### Finding the biaxial strain in the (001) plane that gives SiO2 (rutile) a target minimum optical phonon frequency

Target: a minimum optical phonon frequency of 229.5 cm⁻¹ ± 0.5 cm⁻¹ for SiO2 (rutile). The setting varied is biaxial strain in the (001) plane, and each run is an r2SCAN calculation in the unnamed code. The available settings are limited to -2, -1, 0, +1 and +2 %.

The first run, at 0 %, gives 232.0 cm⁻¹. Being too high, the first result leaves the direction open. A second run at +2 % returns 236.4 cm⁻¹. Drawing a straight line through the last two results puts the target near -1.1 %. At -1 %, the nearest setting available, the value is 229.5 cm⁻¹. The value is accepted, being within the tolerance, and the search ends.

Below is a complete list of the runs described in this section, in chronological order.

| strain (%) | min. optical phonon at Γ (cm⁻¹) |
|---|---|
| 0 | 232.0 |
| 2 | 236.4 |
| -1 | 229.5 |